For SiGe (zinc blende), we look for the thickness of a hydrogen-capped film with (110) faces at which the ionisation energy comes to 4.990 eV, within 0.030 eV. Each run is a calculation with PBE in VASP 6.6.1. These calculations start from structures that had been relaxed with PBEsol, not with the method used for the values themselves. Calculations are available only at the following settings: 3.9, 9.8, 15.7 and 21.5 Å.

A first run at 15.7 Å yields 4.443 eV. This is too low, and a single run does not show which way to go. So a second run is made at 3.9 Å. It gives 4.989 eV. This is within the tolerance of the target, so the search ends here.